To find the biaxial strain in the (001) plane at which SiC (zinc blende) attains a mean nearest-neighbour distance of 1.897 Å, within 0.002 Å, we performed a series of PBEsol calculations with Quantum ESPRESSO. Since runs are possible only at 0, +1.5, +3 and +4.5 %, the answer is restricted to these values.

The first calculation, at 0 %, gives 1.886 Å.
It is known that stretching a crystal usually moves its atoms apart. As the current result was too low, this pointed to +1.5 % as the next setting, and the run there gave 1.898 Å.
This is close enough to the target of 1.897 Å to fall within the tolerance, which ended the search.
An interpolation between the calculated points places the exact value of 1.897 Å at approximately +1.38 %.